**Crystals of space group Cm that contain arsenic: a search by estimated Vickers hardness**

Task: among 15 crystals of space group Cm that contain arsenic, find one with an estimated Vickers hardness of 3.6 GPa, within 0.1 GPa. Each candidate is calculated in turn with PBEsol in the unnamed code.

We already have the volume per atom of each candidate from earlier calculations. They are listed below.

| candidate | volume per atom (Å³) |
|---|---|
| Ga3In3Sb2As4 | 27.354 |
| Al2InSb2As | 28.516 |
| Al5InSbAs4P | 24.124 |
| Ga6SbAsP4 | 21.741 |
| Al7AsP6 | 20.782 |
| AlGaIn2Sb3As | 29.983 |
| AlInBAs3 | 20.817 |
| B3SbAsP | 14.100 |
| GaIn4Sb3As2 | 30.657 |
| Al2InAsP2 | 22.730 |
| Al3In5As4P4 | 24.645 |
| Al5Ga3Sb4As4 | 26.319 |
| AlGa3Sb3As | 27.158 |
| Al3In3SbAs4P | 25.844 |
| AlGaIn2AsP3 | 23.315 |

We choose by volume per atom. For crystals of space group Cm that contain arsenic, a larger volume per atom has mostly gone with a lower estimated Vickers hardness. The first candidate is Al2InSb2As. Its estimated Vickers hardness comes out as 4.3 GPa. The value is too high. A larger volume per atom should help, so we try AlGaIn2Sb3As (29.983 Å³). It gives 3.9 GPa. This is too high, so we need a larger volume per atom. GaIn4Sb3As2 has 30.657 Å³. Its result is 3.6 GPa. The result meets 3.6 GPa. This is the crystal we sought, found after three runs.